In search of the right biaxial strain in the (001) plane: the minimum direct gap of AlAg2BS4 (I-4)

The aim here is to find the biaxial strain in the (001) plane at which AlAg2BS4 (I-4) attains a minimum direct gap of 2.28 eV, to within 0.01 eV. The answer comes from calculations with optB88-vdW, run in SIESTA 5.4.2. Calculations are available only at the following settings: -1.5, -0.75, 0, +0.75 and +1.5 %.

A first calculation at 0 % yields 2.23 eV. This is too low, and a single run does not show which way to go, so a second run is made at +1.5 %. It gives 2.18 eV. A straight line through the previous two results meets the target at approximately -1.50 %. Running at the nearest available setting, -1.5 %, gives 2.28 eV. This meets the target within the tolerance, and three runs were needed in all.